Among 11 films that contain nitrogen, the search looks for one whose ionisation energy comes to 5.132 eV, give or take 0.060 eV, calculating candidates one by one with r2SCAN in the unnamed code.

What earlier calculations tell us about the mean nearest-neighbour distance of the candidates is summarised in this table.

```
candidate	crystal structure	film	mean nearest-neighbour distance (Å)
Sc2AlInN4(11-20)	R-3m	7.9 Å	2.079
Sc5AlN6(100)	C2/m	19.9 Å	2.160
ScAlGaN3(11-20)	P3m1	4.8 Å	1.881
Ca2VN3(001)	C2/c	17.2 Å	1.981
Y2ScInN4(100)	I-4m2	4.8 Å	2.222
YSc4N5(100)	C2/m	14.1 Å	2.150
Sc3GaN4(100)	I4/mmm	9.0 Å	2.145
MgCN2(11-20)	P6_3/mmc	4.9 Å	1.431
ZnCN2(110)	I-42d	12.4 Å	1.398
Y3In2N5(11-20)	R-3m	3.4 Å	2.141
GaInSbN(11-20)	R3m	7.7 Å	2.137
```

Among films that contain nitrogen, the mean nearest-neighbour distance and the ionisation energy tend to move in opposite directions in earlier results, so a larger mean nearest-neighbour distance points to a lower ionisation energy. This helps decide where to look. The search starts with Y2ScInN4(100), which gives 3.500 eV. Being too low, the result points towards a smaller mean nearest-neighbour distance, so ScAlGaN3(11-20) is tried next. Its mean nearest-neighbour distance is 1.881 Å, and it yields 4.595 eV. That is too low, so the next candidate should have a smaller mean nearest-neighbour distance: MgCN2(11-20), with 1.431 Å. It gives 5.114 eV. The result sits close enough to the target to settle the matter, and the search ends with this crystal after three runs.